## How a crystal with a target maximum zone-centre phonon frequency without LO shift is picked out from crystals of space group P3m1

The question is which of 12 crystals of space group P3m1 has a maximum zone-centre phonon frequency without LO shift of 780 cm⁻¹, within 20 cm⁻¹. It is answered by calculating the maximum zone-centre phonon frequency without LO shift of the candidates one by one, with MACE-MPA-0+D3(BJ) in MACE. Earlier calculations have provided the bulk modulus of all candidates. They are collected in the following table.

| candidate | bulk modulus (GPa) |
|---|---|
| ZrPtS4 | 49 |
| YAlN2 | 141 |
| MgZnCd2Te4 | 42 |
| MgZnCd2S4 | 60 |
| Al2GaIn3N6 | 142 |
| Zr5SeS9 | 45 |
| MgBeHg2S4 | 61 |
| VSnS4 | 45 |
| MgZnCd2Se4 | 48 |
| Ga2BiN3 | 133 |
| In8Se7S | 28 |
| GaIn3Te4 | 23 |

Earlier results for crystals of space group P3m1 show that those with a higher bulk modulus mostly have a higher maximum zone-centre phonon frequency without LO shift. This is used to guide the choice of the next candidate.

The first candidate is GaIn3Te4, for which a maximum zone-centre phonon frequency without LO shift of 228 cm⁻¹ is obtained. The result lies below the target. For this reason Al2GaIn3N6 is taken next, as its bulk modulus is higher (142 GPa). A value of 768 cm⁻¹ is obtained. With this crystal the target is reached, so no further candidates need to be calculated.